Here the question is which of 10 crystals that contain tellurium gives a band gap of 1.64 eV. A deviation of 0.10 eV is allowed. The band gap is calculated candidate by candidate, using HSE06@PBE in GPAW. A separate method was used for the structures. They were relaxed with PBEsol first.

For each candidate, the mean atomic mass is known in advance. It is shown below.

| candidate | mean atomic mass (u) |
|---|---|
| SnTeO4 (Cmmm) | 52 |
| AlInTeC (R3m) | 70 |
| Sr2CdTeO6 (C2/m) | 51 |
| Te8O (C2) | 115 |
| Y8Te3SO8 (P4/mmm) | 63 |
| ZnCd2Te3 (Cmc2_1) | 112 |
| Mg2TeS (P4/mmm) | 52 |
| TeO2 (P4_12_12) | 53 |
| Zn3Be3TeSe3S2 (P31m) | 54 |
| Sn2Pb3Te4Se (Cm) | 145 |

Earlier results for crystals that contain tellurium show a trend. Those with a higher mean atomic mass mostly have a smaller band gap. This guides the choice.

Start with Sn2Pb3Te4Se. The calculation gives 0.48 eV. The result is below the target. A crystal with a lower mean atomic mass is needed. ZnCd2Te3 has a mean atomic mass of 112 u, and it gives 1.64 eV. This is the crystal we were looking for.